The target is a lattice parameter b of 3.066 Å for Al6CuRu2 (C2/m), with an accepted deviation of 0.002 Å. The required pressure is found from a series of PET-OMAD-S calculations in UPET. Only the settings 0, 2.5, 5 and 10 GPa are available for runs.

The first run is made at 0 GPa and gives 3.099 Å. The next setting is 2.5 GPa, since the value so far is too high and pressure usually shortens the lattice parameters. The run with 2.5 GPa returns 3.095 Å. Moving on in the same direction, a run at 5 GPa is made, giving 3.087 Å. A straight line through the last two runs reaches the target at about 11.6 GPa. The nearest available setting, 10 GPa, is used next and gives 3.067 Å. With this result inside the tolerance, the search is complete after four runs.